Which of 12 crystals that contain cadmium has an elastic constant C13 of 32.3 GPa, within 4.0 GPa? You calculate the elastic constant C13 for one candidate at a time with MACE-MPA-0 in MACE 0.3.16.

For each candidate we already know the volume per atom from previous calculations, as the table shows.

```
candidate   structure  volume per atom (Å³)
CdPbSe2          P3m1                 35.03
ScTaCd2O6      P4/mmm                 13.23
Ga2Cd3O6          R3m                 13.79
TiCdCo6C2      P4/mmm                 10.85
TiCdTeO2       P4/mmm                 18.04
Mg2ZnCdTe4        R3m                 33.85
Zn2Cd2TeS3       P3m1                 25.31
Zr4AlCdC2       P-6m2                 17.91
CdGeN2          I-42d                 13.51
ZnCdO2           P3m1                 14.58
CdPbTeSe         P3m1                 37.96
Cd2Hg2SeS3       P3m1                 27.66
```

For crystals that contain cadmium, previous calculations show that volume per atom and elastic constant C13 mostly move in opposite directions. A larger volume per atom thus points to a lower elastic constant C13, and we choose accordingly.

1. Mg2ZnCdTe4 comes first, with an elastic constant C13 of 23.4 GPa.
2. The result lies below the target. You move to a smaller volume per atom and pick Cd2Hg2SeS3 (27.66 Å³), which yields 32.2 GPa.

That matches the target of 32.3 GPa, and the search ends after two runs.